Which of 10 crystals of three elements has a density of 7.22 g/cm³, within 0.20 g/cm³? To answer this, PBEsol calculations are run in VASP 6.6.1 on one candidate after another. The following table gives the mean atomic mass of each candidate, which is known beforehand.

| candidate | structure | mean atomic mass (u) |
|---|---|---|
| K5SnAs3 | P2_1/c | 59.9 |
| In4Sb3As | P3m1 | 112.4 |
| TaNb2P3 | Imm2 | 76.6 |
| CdCuSi | Fmmm | 68.0 |
| V3Mn3Sn2 | Amm2 | 69.4 |
| SrTiO3 | P4mm | 36.7 |
| Ga3InAs4 | Pmm2 | 78.0 |
| YPd3B | Pm-3m | 83.8 |
| KNO2 | Cm | 21.3 |
| Si10SnC | C222 | 34.3 |

Among crystals of three elements, earlier results show that those with a higher mean atomic mass mostly also have a higher density. This trend guided the choice of candidates.

Starting with SrTiO3, the calculated density is 5.14 g/cm³. The value falls short of the target, and the search therefore moves to a higher mean atomic mass. For CdCuSi, with a mean atomic mass of 68.0 u, the result is 7.17 g/cm³. The result agrees with the target of 7.22 g/cm³ within the tolerance, and the search among the crystals ends here.